The search seeks, among 8 crystals that contain titanium, one with an effective hole mass of 0.658 mₑ to within 0.020 mₑ, calculating each candidate in turn with r2SCAN in VASP. Structural relaxation preceded the calculations and was done with PBE+D3(BJ). From earlier calculations, the candidates have the following band gaps.

| candidate | structure | band gap (eV) |
|---|---|---|
| HfTiI8 | P2 | 1.223 |
| TiPtS4 | P2/m | 0.445 |
| TiSn2S6 | C2/m | 0.388 |
| TiSn4SeS9 | P3m1 | 0.401 |
| TiSn3Se5S3 | P3m1 | 0.452 |
| Hf2TiSnS8 | Cm | 0.591 |
| TiSnS4 | P3m1 | 0.618 |
| ZrTiN2Cl2 | P2/m | 1.274 |

For crystals that contain titanium, earlier results indicate that the effective hole mass mostly rises with the band gap: a larger band gap usually means a larger effective hole mass. This informs the selection.

ZrTiN2Cl2 is taken first and gives 0.886 mₑ. The value is too high. TiSnS4 is calculated next, because its band gap of 0.618 eV is smaller. The result is 0.771 mₑ. Too high, so the search turns to a smaller band gap, choosing TiPtS4 (0.445 eV), which gives 0.480 mₑ. The last two results, joined by a straight line, point to a band gap near 0.551 eV. Among those left, Hf2TiSnS8 at 0.591 eV is closest, and it gives 0.651 mₑ. This crystal is therefore the one sought, and the search ends.